**A computational search of crystals that contain bismuth for a specified formation energy**

Among 11 crystals that contain bismuth, the aim is a formation energy of -2.734 eV/atom (tolerance 0.080 eV/atom). Candidates are calculated one by one using SevenNet-0 in SevenNet 0.13.0. For each candidate, the mean nearest-neighbour distance is known from earlier calculations and is listed below.

<table>
<tr><th>candidate</th><th>structure</th><th>mean nearest-neighbour distance (Å)</th></tr>
<tr><td>ScBiSb2Te3Se3</td><td>Pm</td><td>2.827</td></tr>
<tr><td>Sn4BiSb3O14</td><td>R-3m</td><td>2.145</td></tr>
<tr><td>Sc2AlBiO6</td><td>R3</td><td>2.018</td></tr>
<tr><td>InBiO3</td><td>R32</td><td>2.250</td></tr>
<tr><td>Sc2AlBiO6</td><td>P-6m2</td><td>2.056</td></tr>
<tr><td>Cs2AgBiCl6</td><td>Fm-3m</td><td>2.960</td></tr>
<tr><td>ScBiSeO2</td><td>Cmcm</td><td>2.344</td></tr>
<tr><td>Sc4GaInBi2N8</td><td>Cmmm</td><td>2.250</td></tr>
<tr><td>BaNaHfBiO6</td><td>P4_2/mmc</td><td>2.254</td></tr>
<tr><td>MnBiS2Cl</td><td>C2/m</td><td>2.590</td></tr>
<tr><td>SrCaRe2Bi4</td><td>P4mm</td><td>3.016</td></tr>
</table>

Prior data on crystals that contain bismuth link a larger mean nearest-neighbour distance with a higher formation energy in most cases. This relation directs the search.

The first candidate is InBiO3, with a formation energy of -1.379 eV/atom. Since the value lies above the target, we choose Sc2AlBiO6 (R3), a crystal with a smaller mean nearest-neighbour distance (2.018 Å). It returns -2.774 eV/atom. This is the crystal sought, and the search ends after two runs.